# Search over share of Ga replaced by In for a target shear modulus of Ga6Sb5As (Cm)

Calculations with PET-OMat-S, performed in UPET 0.3.1, were used to establish at which share of Ga replaced by In the shear modulus of Ga6Sb5As (Cm) came to 23 GPa within a tolerance of 1 GPa. Only the settings 16.7, 50, 83.3 and 100 % were accessible to the calculations.

The first run, at 16.7 %, gave 27 GPa.

Because the opening run sat at an extreme of the range and its result exceeded the target, the search continued from the one side left open. Setting 50 % was tried next and yielded 23 GPa. This value satisfied the tolerance set for the target, and the search finished after two runs in total.